**Worked exercise: setting the volume per atom of WMo3Te8 (Imm2) through the biaxial strain in the (010) plane**

We wanted to find the biaxial strain in the (010) plane at which the volume per atom of WMo3Te8 (Imm2) came to 25.462 Å³, within 0.080 Å³, and answered this with r2SCAN+rVV10 calculations in VASP 6.6.1. The available settings were -2, -1, 0, +1 and +2 %, and no calculations were made between or beyond them.

The first run, at 0 %, gave 25.795 Å³. At this stage the value was too high. It is known that stretching a crystal usually gives it more volume. The search therefore continued with −1 %, and the result was 25.416 Å³. This fell within the tolerance, so the search was complete after two runs. Had we wanted exactly 25.462 Å³, interpolation between the runs suggested a setting of about −0.88 %.